I want to know at which strain along the line at right angles to a shortest lattice vector under uniaxial stress the band gap of TiSn3Se8 (single layer) comes to 0.587 eV, within 0.007 eV. To find out, I run HSE06 calculations in the unnamed code. For this question, I am limited to -0.75, 0, +0.75 and +1.5 %.

The first run, at 0 %, gives 0.566 eV. The value is too low. With only one run I cannot tell in which direction to move, so I try +1.5 % next and obtain 0.514 eV. From the last two runs, a straight line suggests about -0.61 %. I take -0.75 %, the nearest available setting, which gives 0.599 eV. Neither -0.75 % nor 0 % gives a result within the tolerance, although the target of 0.587 eV lies between them and no setting is available in between. The closest is -0.75 % with 0.599 eV. Interpolating linearly, I estimate that the target is reached at about -0.48 %.